## Dependence of the strain normal to the plane of PtSnS4 (P2/m) on biaxial strain in the (100) plane

The aim is to find the biaxial strain in the (100) plane for which PtSnS4 (P2/m) has a strain normal to the plane of -1.3 %, to within 0.2 %. Calculations with PBE+D3(BJ), carried out in the unnamed plane-wave code, serve this purpose. Results can be obtained at -1, -0.5, +0.5 and +1 %, and at no other settings.

A first calculation is carried out at -0.5 % and returns 0.8 %. It is known that a crystal that is stretched in a plane usually gets thinner across it. As the value at this stage is too high, the search proceeds to +1 %, which gives -1.6 %. The target is enclosed by the values obtained at -0.5 % and +1 %. A run at +0.5 %, situated between the two, produces -0.8 %. Although the results for the adjacent settings +0.5 % and +1 % enclose the target of -1.3 %, both lie outside the tolerance. Of the two, +1 % gives the closer value, -1.6 %. On a linear interpolation the target would be reached at about +0.81 %.